This entry tracks a search over strain along [010] under uniaxial stress for NiSi (Pmmn). The target is a Fermi velocity of 5.69 ×10⁵ m/s within 0.01 ×10⁵ m/s, and each run uses PW91 in FLEUR. Structures were relaxed beforehand with PBE. We can run at 0, +1.2, +2.4 and +3.6 %, with nothing in between.

Starting point 0 % yields 5.77 ×10⁵ m/s. With the starting run at the edge of the range and its value too high, all remaining candidates lie on one side. Result for +2.4 %: 5.69 ×10⁵ m/s. This meets the tolerance. Search finished.